Our task is to find, among 11 crystals that contain phosphorus, a crystal whose maximum zone-centre phonon frequency without LO shift is 462.4 cm⁻¹, within 7.0 cm⁻¹. Each candidate is calculated in turn with PET-OMAD-S, using UPET 0.3.1.

Earlier calculations give the following values of volume per atom for the candidates.

<table>
<tr><th>candidate</th><th>volume per atom (Å³)</th></tr>
<tr><td>Zn2PbAsP (P4mm)</td><td>22.90</td></tr>
<tr><td>BaNaInP2 (P-4m2)</td><td>34.14</td></tr>
<tr><td>In3SbAsP (P3m1)</td><td>29.25</td></tr>
<tr><td>Ga5SbAsP3 (R3m)</td><td>22.13</td></tr>
<tr><td>In3SbAsP (Cm)</td><td>29.15</td></tr>
<tr><td>Ca4P2O (I4/mmm)</td><td>21.07</td></tr>
<tr><td>Ga2B2PN3 (Amm2)</td><td>10.11</td></tr>
<tr><td>CdSiSbP (R3m)</td><td>24.97</td></tr>
<tr><td>Al2In2Sb3P (R3m)</td><td>29.26</td></tr>
<tr><td>GaP (zinc blende)</td><td>20.10</td></tr>
<tr><td>AlGa3Sb2P2 (Pmm2)</td><td>24.12</td></tr>
</table>

To choose the next candidate, we use a trend seen in earlier results for crystals that contain phosphorus: where the volume per atom is larger, the maximum zone-centre phonon frequency without LO shift is mostly lower.

Starting with AlGa3Sb2P2, we obtain 388.7 cm⁻¹. Since we are below the target, we choose a crystal with a smaller volume per atom. Ca4P2O, at 21.07 Å³, gives 461.1 cm⁻¹. This crystal meets the requirement, which completes the search.